Screening crystals of space group Cm by mean nearest-neighbour distance

Task: among 10 crystals of space group Cm, find one with a mean nearest-neighbour distance of 2.471 Å to within 0.040 Å. Candidates are calculated one after another with LDA in CP2K.

Here is the mean atomic mass for every candidate, known before the search:

| candidate | mean atomic mass (u) |
|---|---|
| Hg2TeS | 140.2 |
| ZrGePb2N4 | 79.3 |
| GeSnSb4Te8 | 121.4 |
| PbGeO3 | 65.6 |
| Ga5BP6 | 45.4 |
| Si5Ge7 | 54.1 |
| Mg3ZnS4 | 33.3 |
| Ga4AsN3 | 49.5 |
| GaSbAs2 | 85.3 |
| Bi2Sb2Te5S | 133.2 |

For crystals of space group Cm, past results show mean atomic mass and mean nearest-neighbour distance mostly rising together: a higher mean atomic mass, a larger mean nearest-neighbour distance. That steers the search.

Mg3ZnS4 goes first and gives 2.369 Å. That falls short. Trying a higher mean atomic mass with Ga5BP6 (45.4 u) gives 2.175 Å. The result for Ga5BP6 goes against the guide, so there is more at play than mean atomic mass. We keep going. Since the result is below the target, a crystal with a higher mean atomic mass comes next. ZrGePb2N4, at 79.3 u, gives 1.979 Å. Not what the rule of thumb predicted: ZrGePb2N4 is further off. Mean atomic mass isn't everything here. On to the next. Since the value was too low, GeSnSb4Te8 was calculated next, as its mean atomic mass of 121.4 u was higher. The result was 2.966 Å. The last result is above the target, so the search moves to a lower mean atomic mass. GaSbAs2, with 85.3 u, gives 2.491 Å. That matches 2.471 Å within the tolerance, so this is our crystal.